This section determines the pressure at which SnPbBiP (R3m) has a volume per atom of 32.00 Å³, within 0.20 Å³, using PBE in CP2K. Only the following settings are available for the runs: 0, 1, 2, 3 and 4 GPa.

The first run, at 0 GPa, gives 35.29 Å³.
Because pressure lowers the volume per atom, a value that is too high calls for a move toward 1 GPa. The run there gives 33.87 Å³.
Drawing a straight line through the last two results puts the target near 2.3 GPa, so the next run is at 2 GPa. It gives 32.59 Å³.
Still short of the target after a step in the right direction, the search moves on to 4 GPa, which gives 30.71 Å³.
The last two runs, joined by a straight line, point to about 2.6 GPa. Taking the nearest setting, 3 GPa, gives 31.58 Å³.
Although 32.00 Å³ lies between the results for 2 GPa and 3 GPa, two neighbouring settings, neither is within the tolerance, and the search stops without a match. The nearer is 3 GPa, giving 31.58 Å³. Linear interpolation between them reaches the target at about 2.6 GPa.